This entry searches 12 films with (11-20) faces for one whose ionisation energy is 5.36 eV to within 0.05 eV. Candidates are calculated one after another with LDA, using Quantum ESPRESSO. The crystal structures used here had been relaxed beforehand with PBEsol.

Earlier calculations have already provided the band gap of every candidate, summarised in the table that follows.

```
candidate              crystal structure                    film  band gap (eV)
CdS(11-20)                             –   8 Å, S at the surface          1.730
Al5SbAs4(11-20)                      R3m                   8.2 Å          0.872
Rb3Sr3C3S2O7F3(11-20)                  –   8 Å, S at the surface          2.915
GaBP2(11-20)                        P3m1                   7.0 Å          0.863
Cd2TeS(11-20)                          –  8 Å, Te at the surface          1.731
Cd2SeS(11-20)                       P3m1                   8.4 Å          1.576
AlBAsN(11-20)                        R3m                   9.8 Å          0.662
InAuTe2(11-20)                      P3m1                   9.1 Å          0.843
CdSnSb2(11-20)                      P3m1                   9.2 Å          0.272
SiC(11-20)                      wurtzite        12.3 Å, H-capped          2.534
MgZnHgS3(11-20)                     P3m1                   7.9 Å          1.734
SiGe(11-20)                     wurtzite         7.8 Å, H-capped          1.557
```

Earlier results for films with (11-20) faces point to a tendency for the ionisation energy to be higher when the band gap is larger, and the search makes use of this.

The search opens with Cd2SeS(11-20), for which the result is 6.16 eV. To bring the result down, a crystal with a smaller band gap is needed, and CdSnSb2(11-20), with a band gap of 0.272 eV, gives 4.81 eV. Following a straight line through the last two results, the target should lie at a band gap of about 0.803 eV. The nearest candidate still available is InAuTe2(11-20), with 0.843 eV, and it gives 5.28 eV. By a linear estimate from the last two results, the target corresponds to a band gap near 0.940 eV. The closest remaining candidate is Al5SbAs4(11-20) (0.872 eV), which yields 5.36 eV. This result lies within the tolerance, and the crystal is the one sought.